This search uses rigid-ion Morse in LAMMPS 22 Jul 2025 to find out at which biaxial strain in the (001) plane the mean nearest-neighbour distance of SiGeSn2O8 (Immm) comes to 1.852 Å, within 0.002 Å. Runs can be done only at -2.25, -1.5, -0.75 and 0 %, and at no other settings.

The search opens with a run at 0 %. The result is 1.874 Å. -0.75 % comes next, because the value is too high and stretching a crystal usually moves its atoms apart. This run gives 1.862 Å. By a linear estimate from the last two points, the target sits at about -1.38 %. The run at -1.5 %, the closest available, gives 1.851 Å. This result is within tolerance, and the search is done.